### Control of density in TiCoSb (half-Heusler) by strain along [110] under uniaxial stress

At what strain along [110] under uniaxial stress does the density of TiCoSb (half-Heusler) reach 7.78 g/cm³, within 0.01 g/cm³? Calculations with PET-MAD-S 1.6+D3(BJ) in UPET are used to answer this. The available settings are limited to -2.4, -1.2, 0, +1.2 and +2.4 %.

The search begins at 0 %, with a result of 7.74 g/cm³.

So far the value is too low. The next setting, -1.2 %, is chosen on the side indicated by the fact that stretching a crystal usually lowers its density, and it gives 7.78 g/cm³. With this result inside the tolerance, the search is complete after two runs.